### Finding the strain along [111] under uniaxial stress that gives BP (zinc blende) a chosen Young's modulus

At which strain along [111] under uniaxial stress does the Young's modulus of BP (zinc blende) reach 364.80 GPa, to within 0.90 GPa? Calculations with PBEsol in Quantum ESPRESSO are used to find out. A run may be requested at -1, 0, +1 and +2 %, but not at any other setting.

The first run, at 0 %, gives 370.69 GPa. This is above the target. With only one result, the direction is not yet known, so a second run at +1 % is needed. It yields 364.77 GPa. The result falls within the tolerance, so no further runs are needed. In all, two runs were made.